Using SevenNet with SevenNet-l3i5, we looked for the biaxial strain in the (0001) plane at which MnB2 (P6/mmm) attains a mean nearest-neighbour distance of 1.933 Å, accepting results within 0.003 Å. Runs are available at -3, -1.5, 0, +1.5 and +3 % and at no other settings.

Beginning at 0 %, we find 1.903 Å. The value so far is too low. Since stretching a crystal usually moves its atoms apart, the next run moved to +3 %, which gave 1.934 Å. This meets the target of 1.933 Å within the tolerance, which concludes the search.